The question here is at which biaxial strain in the (100) plane the volume per atom of SnO2 (rutile) reaches 12.09 Å³, within 0.02 Å³. I answered it with rigid-ion Morse calculations in LAMMPS 22 Jul 2025. The set of possible settings is 0, +1, +2 and +3 %, and no others can be run.

The search begins at 0 %. Here the result is 11.97 Å³. So far the result is too low. Since stretching a crystal usually gives it more volume, the next setting should be +1 %. The run with +1 % gives 12.08 Å³. The target of 12.09 Å³ is met within the tolerance. The search took two runs.